**In-plane stress of Na3LiS4 (P3m1) as a function of biaxial strain in the (0001) plane**

Task: find the biaxial strain in the (0001) plane at which Na3LiS4 (P3m1) has an in-plane stress of 0.872 GPa, within 0.200 GPa. The runs use PBEsol+D3(BJ) in SIESTA. The choice of setting is limited to -2, -1, +1 and +2 %.

The first run is at −1 %. It gives −0.903 GPa. The result is too low. Recall that more stretching needs more tensile stress. We therefore try +1 % and get 0.836 GPa. The result is close enough to 0.872 GPa. The search ends after two runs.